Finding the share of W replaced by Mo that gives WO3 (P6/mmm) a target maximum zone-centre vibration frequency

The task is to find the share of W replaced by Mo at which the maximum zone-centre vibration frequency of WO3 (P6/mmm) reaches 906.5 cm⁻¹, within 5.0 cm⁻¹. Each run is a PET-OMat-S calculation in UPET. Calculations can be performed at 0, 33.3, 66.7 and 100 % only.

A first calculation at 33.3 % gives 933.9 cm⁻¹. This is too high, and one run does not show which way to go. A second run at 0 % gives 946.9 cm⁻¹. The last step went the wrong way. The next run is at 66.7 %, on the other side, and gives 908.2 cm⁻¹. This value is close enough to the target, and the search stops here.